This memo sets out a search for the thickness of a film with (010) faces giving TiMo2 (Fmmm) a density of states near the Fermi level of 1.095 states/eV per atom within 0.006 states/eV per atom, using PBE calculations in Quantum ESPRESSO 7.5. For this study, calculations are possible at 4.6, 6.9, 9.1 and 11.4 Å and at no other setting.

We began at 4.6 Å, which gives 1.575 states/eV per atom.

Because the first setting was at the edge of the range and its value was too high, the remaining settings all lie in one direction. 9.1 Å follows and returns 1.098 states/eV per atom.

That lies within tolerance, and no further runs are needed.